## Selection of a crystal by electron affinity among films that contain bromine

Target: an electron affinity of 3.333 eV, within 0.090 eV. Candidates: 9 films that contain bromine. Method: PBE in CP2K 2026.2, one candidate per run.

Values of band gap for each candidate, from earlier calculations, are listed below.

| candidate | crystal structure | film | band gap (eV) |
|---|---|---|---|
| Cs2PtI2Br4(110) | – | 8 Å, I at the surface | 0.890 |
| CuAgBr2(11-20) | R3m | 4.2 Å | 1.249 |
| Sr2BrCl3(010) | – | 13 Å, Br at the surface | 4.434 |
| K5Br2Cl3(100) | C2/m | 13.3 Å | 3.687 |
| Ag3BrCl2(100) | Immm | 4.0 Å | 2.044 |
| CsTlBrCl(110) | P4mm | 10.3 Å | 3.175 |
| KAlBrF3(100) | – | 7 Å, Br at the surface | 4.538 |
| Cs2PtBr4Cl2(110) | – | 8 Å, Cl at the surface | 1.675 |
| KSn2AsBr2(11-20) | P-6m2 | 4.2 Å | 1.228 |

Among films that contain bromine, a larger band gap has mostly been found together with a smaller electron affinity in earlier results. This trend is used to select candidates.

Starting with Cs2PtI2Br4(110), the result is 4.695 eV.

Too high. Moving to a larger band gap, the next run is CsTlBrCl(110) (band gap 3.175 eV), with a result of 2.058 eV.

The linear estimate is a band gap of about 2.070 eV. Among the candidates not yet calculated, Ag3BrCl2(100) is closest with 2.044 eV. It gives 3.976 eV.

Search status: closed, no match. Expected band gap of the wanted crystal: 2.044 eV to 3.175 eV, as inferred from the completed runs and the search rule. Untried candidates in this interval: none. Closest result: Ag3BrCl2(100), with 3.976 eV.